We seek, among 14 crystals of space group Pmn2_1, a crystal with a formation energy of -0.87 eV/atom to within 0.10 eV/atom. Each candidate is calculated in turn with PBE, using VASP 6.6.1.

What is known in advance is the mean atomic mass of each candidate, set out below.

```json
[
  {"candidate": "RuTeSe", "mean atomic mass (u)": 102.5},
  {"candidate": "HfCo4As2", "mean atomic mass (u)": 80.6},
  {"candidate": "HfNbO4", "mean atomic mass (u)": 55.9},
  {"candidate": "InNi2As", "mean atomic mass (u)": 76.8},
  {"candidate": "NiPtSi2", "mean atomic mass (u)": 77.5},
  {"candidate": "ZrHfO4", "mean atomic mass (u)": 55.6},
  {"candidate": "Rb7CrAs4", "mean atomic mass (u)": 79.2},
  {"candidate": "ZrGeO4", "mean atomic mass (u)": 38.0},
  {"candidate": "Ga2In4Sb3As3", "mean atomic mass (u)": 99.1},
  {"candidate": "CuSO4", "mean atomic mass (u)": 26.6},
  {"candidate": "Cu3PS4", "mean atomic mass (u)": 43.7},
  {"candidate": "Sm2Co7AsP3", "mean atomic mass (u)": 67.8},
  {"candidate": "Nd2Ni7P4", "mean atomic mass (u)": 63.3},
  {"candidate": "FeSbAs", "mean atomic mass (u)": 84.2}
]
```

Earlier results for crystals of space group Pmn2_1 show that those with a higher mean atomic mass mostly have a higher formation energy as well, and this guides the choice among the candidates.

The search starts with Sm2Co7AsP3, and the result is -0.76 eV/atom.

Since the result exceeds the target, we turn to a lower mean atomic mass and take Nd2Ni7P4, with 63.3 u, which gives -0.86 eV/atom.

The value lies within the tolerance, so this is the crystal the search was meant to find.